Calculations with LDA in the unnamed plane-wave code are used to establish the biaxial strain in the (001) plane that gives Mn6NiPtN2 (P4/mmm) a mean nearest-neighbour distance of 1.950 Å, to within 0.002 Å. The available settings are restricted to -2.4, -1.2, 0, +1.2 and +2.4 %.

The search is begun at 0 %, where 1.976 Å is found. A value that is too high has been obtained up to this point. Given that stretching a crystal usually moves its atoms apart, the next run is made at -2.4 %. The result is 1.949 Å. With this result inside the tolerance, the search is complete after two runs.